### Progress report: searching point defects in crystals that contain oxygen for a given change in volume per atom

The task is to find, among 13 point defects in crystals that contain oxygen, a crystal whose change in volume per atom is 4.0 % to within 0.2 %. Each candidate is calculated separately using SIESTA with PBE+D3.

For each candidate, the distance to the site's neighbours from earlier calculations is listed below.

\begin{tabular}{lrrr}
\hline
candidate & crystal structure & defect & mean distance to neighbours (Å) \\
\hline
ZnO & wurtzite & 12.5\% Al & 1.832 \\
SnSiO4 & Cmmm & Bi-doped, cell of 24 atoms & 2.197 \\
MgZn5O6 & P3m1 & 16.7\% N & 2.043 \\
GeO2 & P3\_221 & 11.1\% Al & 1.779 \\
MgZn2CdO4 & R3m & 6.25\% P & 2.383 \\
Mg2Zn3O5 & R3m & 6.67\% N & 1.968 \\
GeSnO4 & Cmmm & Sb-doped, cell of 24 atoms & 2.088 \\
MgZnO2 & Cm & 11.1\% La, −2\% biaxial strain in the (10-10) plane & 2.266 \\
MgZn3O4 & I-42m & Ga-doped, cell of 32 atoms & 1.927 \\
SrCu2O2 & I4\_1/amd & 25\% N & 1.827 \\
CdO & rock salt & Cl-doped, cell of 32 atoms & 2.601 \\
Zn2CdO3 & P3m1 & Ga-doped, cell of 36 atoms & 1.892 \\
BaSn2PbO6 & Amm2 & 8.33\% F & 2.308 \\
\hline
\end{tabular}

I used a trend from earlier results for point defects in crystals that contain oxygen. Those with a larger distance to the site's neighbours mostly also have a larger change in volume per atom.

I started with Ga-doped Zn2CdO3. Its change in volume per atom comes out as −1.7 %. The value is too low. So the next pick is Cl-doped CdO, whose distance to the site's neighbours is larger, at 2.601 Å. It gives 3.8 %. This crystal is the one that matches the target of 4.0 %, so the search is complete.